This search looks for the share of Se replaced by S that gives MgSbSe3 (single layer) a mean nearest-neighbour distance of 2.5826 Å, to within 0.0070 Å. Each run is a PBE calculation in the unnamed plane-wave code. Runs can be made at 0, 16.7, 50, 83.3 and 100 % only.

The first run is made at 83.3 %. The result is 2.4452 Å. The value is too low. With only one run, the direction is unclear. A run at 16.7 % gives 2.5196 Å. The target is still further on. The next run is made at 0 %. It gives 2.5786 Å. This is within the tolerance, and the search ended.

Each run described above is listed below. The rows follow the order of the runs.

| share replaced (%) | mean nearest-neighbour distance (Å) |
|---|---|
| 83.3 | 2.4452 |
| 16.7 | 2.5196 |
| 0 | 2.5786 |